Target: volume per atom of Ba2LaAg3O6 (P4/mmm) equal to 17.833 Å³, within 0.050 Å³. The biaxial strain in the (110) plane needed is found from PBEsol calculations in VASP 6.6.1. No settings other than 0, +1.5, +3 and +4.5 % can be run.

The search begins at 0 %, which gives 17.237 Å³. Because stretching a crystal usually gives it more volume, and the value obtained so far is too low, the search was moved to +1.5 %. This run gave 17.541 Å³. A straight line through the last two runs reaches the target at about +2.9 %. The nearest available setting, +3 %, gives 17.847 Å³. The value is within the tolerance, and the search was stopped here, after three runs.